**Looking through crystals that contain carbon for a given bulk modulus**

I used r2SCAN+rVV10 in the unnamed code to find which of 11 crystals that contain carbon reaches a bulk modulus of 153 GPa. The tolerance was 10 GPa, and each run covered one candidate. From earlier calculations we have the volume per atom for each candidate:

| candidate | structure | volume per atom (Å³) |
|---|---|---|
| Ti4CN3 | Pm-3m | 9.570 |
| Te2C | Pa-3 | 35.265 |
| Ti4C3N | Pm-3m | 9.897 |
| ZrC | zinc blende | 16.375 |
| TaC | P6_3/mmc | 12.973 |
| TaC | rock salt | 11.043 |
| CS2 | Pa-3 | 25.996 |
| TaC | NiAs type | 11.640 |
| ZrC | rock salt | 13.007 |
| Ti2CN | P4/mmm | 9.730 |
| ZrC | NiAs type | 12.972 |

I went by a trend seen in earlier results for crystals that contain carbon. Those with a larger volume per atom mostly have a lower bulk modulus. I started with TaC (P6_3/mmc), which gives 271 GPa. The value is too high. Next came ZrC (zinc blende), with a larger volume per atom of 16.375 Å³. That gives 154 GPa. The answer is ZrC (zinc blende), at 154 GPa.